Using r2SCAN in VASP 6.6.1, I searched for the biaxial strain in the (001) plane at which the calculated volume per atom of Mg3Zn3Cd2O8 (Cm) equals 12.82 Å³ to within 0.02 Å³. Calculations can be carried out only at the following settings: -1.6, -0.8, 0, +0.8 and +1.6 %.

I began at 0 % and obtained 12.91 Å³. It is known that stretching a crystal usually gives it more volume. As my value so far was too high, I moved to -1.6 %, where the calculation gave 12.74 Å³.

A linear estimate from the last two runs places the target near -0.85 %. I therefore ran at -0.8 %, the closest setting available, and obtained 12.83 Å³. This lies within the tolerance around the target of 12.82 Å³, so I ended the search after three runs.